The aim is to find, among 12 films with (100) faces that contain lead, a crystal whose density of states near the Fermi level is within 0.03 states/eV per atom of 0.95 states/eV per atom. Each candidate is calculated in turn with PBEsol in VASP.

Earlier calculations give the following values of mean nearest-neighbour distance for the candidates.

```
candidate,crystal structure,film,mean nearest-neighbour distance (Å)
BaPb(100),Cmcm,10.6 Å,3.315
RuPbO4(100),P-42_1m,7.1 Å,1.908
RuPb2(100),rutile,10.1 Å,2.662
Sn3Pb2Sb5(100),–,"15 Å, Pb at the surface",3.021
Y5Mn5Al3Pb2(100),–,"10 Å, Pb at the surface",2.614
Cs2SnPbTe4(100),–,"7 Å, Cs at the surface",3.123
SnPb(100),Pmma,11.9 Å,2.891
Y2Pd2Pb(100),P4/mbm,11.6 Å,2.829
SrCuPbO3(100),Imm2,5.3 Å,2.071
Pt4Si2GePb(100),–,"10 Å, Pb at the surface",2.465
Rb2SnPbTe4(100),–,"7 Å, Rb at the surface",3.098
Tl2SnPbTe4(100),–,"7 Å, Tl at the surface",3.048
```

Earlier results for films with (100) faces that contain lead show that those with a larger mean nearest-neighbour distance mostly have a higher density of states near the Fermi level, which guides the choice. The search begins with Sn3Pb2Sb5(100), with a density of states near the Fermi level of 0.45 states/eV per atom. The value falls short of the target, so BaPb(100), with a larger mean nearest-neighbour distance of 3.315 Å, comes next and gives 0.95 states/eV per atom. The search therefore ends here, with this crystal as the one sought.